# Finding a crystal of a chosen longitudinal speed of sound among crystals with the bcc structure

The 8 candidates are crystals with the bcc structure, and the aim is a longitudinal speed of sound of 6.2 km/s within 0.1 km/s. Calculations use PBEsol in GPAW 26.7.0, one candidate per run. Earlier calculations give the following values of mean nearest-neighbour distance for the candidates.

```
candidate  mean nearest-neighbour distance (Å)
W                                        2.731
Ba                                       4.234
V                                        2.569
Cr                                       2.440
Nb                                       2.830
Ta                                       2.844
Mo                                       2.709
Sb                                       3.217
```

Previous results for crystals with the bcc structure indicate that a larger mean nearest-neighbour distance mostly comes with a lower longitudinal speed of sound. Candidates were chosen with this in mind.

First candidate: W. Result: 5.2 km/s.

The value lies below the target. A smaller mean nearest-neighbour distance is therefore sought, and Cr, at 2.440 Å, gives 7.7 km/s.

From a straight line through the two latest results, a mean nearest-neighbour distance of about 2.615 Å is expected to meet the target. V, with 2.569 Å, is nearest among the remaining ones. Result: 6.2 km/s.

This crystal is the one sought, and the search ends.